**A search among crystals of space group Pnnm for a crystal with a given Debye temperature**

Among 9 crystals of space group Pnnm, we seek one whose Debye temperature equals 310.55 K within 10.00 K. The Debye temperature is computed with PET-OMat-S in UPET 0.3.1, for a single candidate per run.

Before the search, the mean atomic mass of each candidate is available. The values are these:

| candidate | mean atomic mass (u) |
|---|---|
| RuP2 | 54.3 |
| Rh2B | 72.2 |
| Ag2B | 75.5 |
| OsP2 | 84.1 |
| NiPb2 | 157.7 |
| CoNiSn2 | 88.8 |
| MoP2O8 | 26.0 |
| WP2O8 | 34.0 |
| Pt2B | 133.7 |

Earlier results for crystals of space group Pnnm show that those with a higher mean atomic mass mostly have a lower Debye temperature. This guides the choice of the next candidate. Run 1: OsP2, which gives 496.82 K. Since we are above the target, we move to a higher mean atomic mass. Pt2B, at 133.7 u, gives 250.32 K. That is too low, so a crystal with a lower mean atomic mass is next: CoNiSn2, with a mean atomic mass of 88.8 u. It gives 294.02 K. The search ran for three runs and did not find the wanted crystal. Both the rule that steered it and the results so far call for a mean atomic mass between 84.1 u and 88.8 u. The list of untried candidates contains no crystal with a mean atomic mass in that range. The closest result was that of CoNiSn2, 294.02 K.